Which biaxial strain in the (001) plane gives Pd3Sn (Cu3Au type) the mean nearest-neighbour distance we want?

At which biaxial strain in the (001) plane does the mean nearest-neighbour distance of Pd3Sn (Cu3Au type) reach 2.7876 Å, within 0.0040 Å? We answer this with TM calculations in VASP. The available runs cover -3, -2, -1 and 0 %, and no other settings.

We start at −2 % and get 2.7597 Å. So far the value is too low. Since stretching a crystal usually moves its atoms apart, the next run uses −1 %, which gives 2.7878 Å. That is close enough to the target of 2.7876 Å, and we stop after two runs. By interpolation, the setting for exactly 2.7876 Å is about −1.01 %.